**Band gap of KTlO (C2/m) as a function of share of K replaced by Cs**

This section determines, by r2SCAN calculations in the unnamed code, the share of K replaced by Cs for which the band gap of KTlO (C2/m) is 1.597 eV, within 0.010 eV. The setting can take only the values 0, 25, 50, 75 and 100 %, and no others are available for calculation.

At 75 %, the first run yields 1.726 eV. With the value too high and the trend unknown, the next run is placed at 25 %, giving 1.596 eV.

This satisfies the tolerance. In total the search comprised two runs. Interpolation between the runs places exactly 1.597 eV at about 25.4 %.